Mean nearest-neighbour distance of Ga4Ru3 (C2/m) as a function of biaxial strain in the (100) plane

At which biaxial strain in the (100) plane does the mean nearest-neighbour distance of Ga4Ru3 (C2/m) reach 2.5166 Å, within 0.0008 Å? PET-MAD-S 1.6 calculations in UPET 0.3.1 are used to find out. Runs are restricted to -1, -0.5, 0, +0.5 and +1 %, with no intermediate settings possible.

The search begins at 0 %, with a result of 2.5215 Å. The value so far is too high. Since stretching a crystal usually moves its atoms apart, the next run uses -1 %, which gives 2.5112 Å. A straight line through the two latest results crosses the target at roughly -0.48 %. With -0.5 % as the nearest available setting, the run gives 2.5168 Å. This is within the tolerance, so the search ends after three runs.